We seek the strain along [1-100] under uniaxial stress at which Nb2VN3 (R32) has a density of 7.523 g/cm³, to within 0.006 g/cm³, and we use PET-MAD-S 1.6 in UPET 0.3.1 to find it. The calculations cover only the settings 0, +0.8, +1.6 and +2.4 %.

We begin at +2.4 % and obtain 7.453 g/cm³.
The value so far is too low. Since stretching a crystal usually lowers its density, the next run moves to +1.6 %, which gives 7.488 g/cm³.
From a linear estimate through the last two points, the target lies at about +0.80 %. At +0.8 %, the closest available setting, the calculation gives 7.525 g/cm³.
This lies within the tolerance, and the search ends after three runs.